I sought the share of Ga replaced by Ge at which the maximum gap near the Fermi level of GaP (zinc blende) comes to 1.117 eV with a tolerance of 0.060 eV, running PBE+D3(BJ) calculations in CP2K 2026.2 at several settings. Calculations are available only at the following settings: 0, 6.25, 12.5 and 25 %.

A first calculation at 0 % yields 1.635 eV.

I began at one end of the range of settings, and the result there was too high. All remaining candidates lie on the opposite side, so the second run uses 6.25 %. It gives 1.083 eV.

This lies within the tolerance of the target, so I end the search here, after two runs.